Volume per atom of Zn2CdS3 (I-4m2) as a function of biaxial strain in the (001) plane

Calculations with PBE+D3(BJ) in CP2K 2026.2 are used to find the biaxial strain in the (001) plane at which Zn2CdS3 (I-4m2) has a volume per atom of 21.505 Å³, within 0.030 Å³. The available settings are limited to -2, -1, 0, +1 and +2 %.

The search is started at 0 %, where 21.376 Å³ is obtained. The value obtained so far is too low. Since stretching a crystal usually gives it more volume, +1 % was run next, and 21.520 Å³ was obtained. This lies within the tolerance of the target, and the search is stopped here.